The task is to find, among 14 films that contain tin, a crystal whose ionisation energy is 6.5 eV within 0.1 eV. I run PBEsol in the unnamed plane-wave code for one candidate after another.

The table below lists the mean nearest-neighbour distance of each candidate, taken from earlier calculations.

| candidate | crystal structure | film | mean nearest-neighbour distance (Å) |
|---|---|---|---|
| GeSn4Te2S3(010) | R3m | 4.2 Å | 2.65 |
| Be5Sn5Sb6P4(110) | – | 11 Å, P at the surface | 2.39 |
| CdSnO3(11-20) | R3c | 11.1 Å | 2.06 |
| Mg2SnS3(10-10) | P-3m1 | 9.8 Å | 2.48 |
| Sn2S3(010) | Pnma | 5.7 Å | 2.44 |
| SnPb2Se3(11-20) | P-3m1 | 8.5 Å | 2.81 |
| SnPbO3(110) | Cmcm | 9.3 Å | 2.09 |
| Sr2SnO4(110) | Cmce | 10.4 Å | 2.14 |
| ZnSnO3(001) | – | 12 Å, O at the surface | 1.95 |
| CdSn4Se5(110) | I4/m | 13.2 Å | 2.74 |
| Cd2SiSnP4(100) | I-4 | 14.4 Å | 2.35 |
| SnPb3O6(11-20) | R-3 | 8.9 Å | 2.11 |
| SnPb4Se5(110) | I4/mmm | 12.1 Å | 2.83 |
| CaSnO3(10-11) | R-3 | 18.2 Å | 2.08 |

Among films that contain tin, earlier results show that a larger mean nearest-neighbour distance mostly comes with a lower ionisation energy. So I use the mean nearest-neighbour distance to decide which candidate to try.

For CdSn4Se5(110), the first candidate, I get an ionisation energy of 4.2 eV. This is too low, so I take a crystal with a smaller mean nearest-neighbour distance next: CaSnO3(10-11), whose mean nearest-neighbour distance is 2.08 Å. It gives 5.1 eV. The result is below the target. I therefore choose ZnSnO3(001), with a smaller mean nearest-neighbour distance of 1.95 Å, and get 7.8 eV. A straight line through the last two results puts the target at a mean nearest-neighbour distance of about 2.01 Å. Of the candidates left, CdSnO3(11-20) comes nearest (2.06 Å), and it gives 6.6 eV. With this result I have found the crystal I was looking for.